The aim is to find, among 9 crystals of three elements, one whose volume per atom is 9.0 Å³ to within 0.5 Å³. Each candidate is calculated in turn with PET-OMAD-S, using UPET 0.3.1. The mean atomic mass of each candidate is known beforehand and is shown below.

```
candidate        mean atomic mass (u)
Ti2WGe6 (C222)                   79.5
BeB12C2 (R-3m)                   10.9
NbReP2 (Pmm2)                    85.3
Ru6SiGe2 (P-6)                   86.6
TaV5N6 (P-62m)                   43.3
Sc5AlN6 (Cm)                     28.0
ZrSnO4 (Cmmm)                    45.7
Cd3Te2Se (Imm2)                 111.9
CdZnS2 (Pmn2_1)                  60.5
```

For crystals of three elements, earlier calculations suggest that the mean atomic mass and the volume per atom tend to rise together: a higher mean atomic mass mostly means a larger volume per atom. That guides which candidate to try.

1. To start, we calculate ZrSnO4 and get 12.5 Å³.
2. The value lies above the target, and TaV5N6, whose mean atomic mass of 43.3 u is lower, is tried next. The result is 8.7 Å³.

That fits the target of 9.0 Å³, so this crystal is the answer.